Which of the crystals of four elements has the wanted maximum zone-centre phonon frequency without LO shift

Among 10 crystals of four elements, which has a maximum zone-centre phonon frequency without LO shift of 607 cm⁻¹? We accept a deviation of 20 cm⁻¹. The maximum zone-centre phonon frequency without LO shift comes from SevenNet-l3i5 calculations in SevenNet 0.13.0, one candidate at a time.

As a guide, here is the known mean atomic mass of every candidate.

| candidate | mean atomic mass (u) |
|---|---|
| Fe4Co2NiPt (Cmmm) | 74 |
| KNa2AsO4 (I-42m) | 28 |
| GeSb2Te2Se2 (I-4m2) | 104 |
| ZrHf2C2N (P-3m1) | 81 |
| BaSc2NbO6 (R32) | 42 |
| Ba3MgP2O (P4/mmm) | 73 |
| TaMnAlIr (F-43m) | 114 |
| Sc2AlGaN4 (Pm) | 30 |
| NbCr2MoN2 (P4mm) | 53 |
| AlIn5Sb2As4 (Pmm2) | 95 |

Earlier results on crystals of four elements show mean atomic mass and maximum zone-centre phonon frequency without LO shift moving in opposite directions in most cases. So a higher mean atomic mass points to a lower maximum zone-centre phonon frequency without LO shift.

The first candidate is GeSb2Te2Se2. Its maximum zone-centre phonon frequency without LO shift comes out as 149 cm⁻¹.

Since the value is too low, the next candidate has a lower mean atomic mass. That is BaSc2NbO6, with 42 u. Its result is 696 cm⁻¹.

Assuming a straight line through the last two results, the target lies at a mean atomic mass of about 52 u. We pick NbCr2MoN2, whose mean atomic mass of 53 u is closest, and get 601 cm⁻¹.

That matches the target of 607 cm⁻¹. The search ends here.